Using the unnamed code with PBEsol, we change the strain along [001] under uniaxial stress for RuO2 (rutile) until its phonon-limited resistivity at 300 K lies within 0.5 μΩ cm of 37.6 μΩ cm. Only -1, -0.5, 0, +0.5 and +1 % are available as settings for the runs.

A first calculation at 0 % yields 39.6 μΩ cm. The value exceeds the target. To find the direction, a second run is made at +1 %. It gives 36.5 μΩ cm. A straight line through the last two runs reaches the target near +0.65 %. The nearest available setting is +0.5 %, which gives 37.8 μΩ cm. That meets the target 37.6 μΩ cm within the tolerance. Search complete after three runs.